ZrTiPb2O6 (P4/mmm): setting the volume per atom by pressure

This entry tracks a search over pressure for ZrTiPb2O6 (P4/mmm). The target is a volume per atom of 12.951 Å³ within 0.030 Å³, and each run uses PBE in VASP 6.6.1. Of all possible settings, only 0, 2.5, 5, 7.5 and 10 GPa can be used in a run.

Run 1, at 2.5 GPa, comes out at 13.375 Å³.

Result too high at this point. It is known that pressure lowers the volume per atom. Following that, 7.5 GPa was tried and gave 13.018 Å³.

Going further in the same direction, to 10 GPa, gives 12.857 Å³, since the last step did not go far enough.

No setting meets the tolerance. 7.5 GPa and 10 GPa are neighbours and bracket 12.951 Å³, yet both miss. The nearer one is 7.5 GPa, with 13.018 Å³. Linear interpolation puts the target at roughly 8.5 GPa.